The question is which strain along [11-20] under uniaxial stress gives W2TeSe3 (P3m1) a mean nearest-neighbour distance of 2.577 Å, to within 0.001 Å, and it is answered by rev-vdW-DF2 calculations in VASP. Here the available settings are -3, -2, -1 and 0 %, and results exist for no others.

We begin at 0 % and obtain 2.581 Å.
As the value we have is too high, we use the fact that stretching a crystal usually moves its atoms apart to decide where to go next. This points to -2 %, for which the calculation gives 2.572 Å.
The linear estimate from the last two runs is about -0.9 %, so the next run is at the nearest available setting, -1 %. It gives 2.577 Å.
Since this lies within the tolerance of the target value, we stop here, having made three runs in total.